The question here is at which pressure the maximum zone-centre phonon frequency without LO shift of TiAl (WC type) reaches 231.07 cm⁻¹, within 6.00 cm⁻¹. We answer it with SevenNet-0 calculations in SevenNet 0.13.0. Runs can be done at 0, 4, 8 and 12 GPa, but not at any setting in between or beyond.

We start at 0 GPa and get 219.89 cm⁻¹. Starting at one end of the range gave a value below what we want. From here the search can only go one way, so we try 4 GPa. The result is 248.13 cm⁻¹. No setting hits the target. The target of 231.07 cm⁻¹ lies between the results for 0 GPa and 4 GPa, which are neighbouring settings, but neither is close enough. The nearest is 0 GPa with 219.89 cm⁻¹. A straight line between the two results reaches the target at about 1.6 GPa.